## Identification of a crystal with a given maximum zone-centre phonon frequency without LO shift among crystals of space group Pmm2 that contain platinum

Among 11 crystals of space group Pmm2 that contain platinum, one with a maximum zone-centre phonon frequency without LO shift of 203.6 cm⁻¹, within 6.0 cm⁻¹, was sought. The maximum zone-centre phonon frequency without LO shift was calculated for one candidate at a time with the unnamed code at the PBEsol level. Values of bulk modulus from earlier calculations are collected below for all candidates.

| candidate | bulk modulus (GPa) |
|---|---|
| PtRhMo2 | 302 |
| LaPt2SiGe | 150 |
| PtRuW2 | 328 |
| ZnCuAgPt | 162 |
| AgPtMo2 | 250 |
| Ni2PtSi2Ge | 176 |
| AgPtW2 | 272 |
| PtIrWMo | 336 |
| NiPtMo2 | 284 |
| PtIrW2 | 347 |
| CuPtMo2 | 266 |

Among crystals of space group Pmm2 that contain platinum, a higher bulk modulus has mostly been found together with a lower maximum zone-centre phonon frequency without LO shift in earlier results. The choice of the next candidate is guided by this.

The search was started with CuPtMo2. Its maximum zone-centre phonon frequency without LO shift was found to be 237.7 cm⁻¹. Since the last result was too high, a candidate with a higher bulk modulus was taken. For PtRhMo2 (302 GPa), 229.5 cm⁻¹ was obtained. The value exceeds the target. Accordingly, PtRuW2, whose bulk modulus is higher at 328 GPa, was calculated next and yielded 202.2 cm⁻¹. This crystal is therefore the one that was sought, and the search is ended.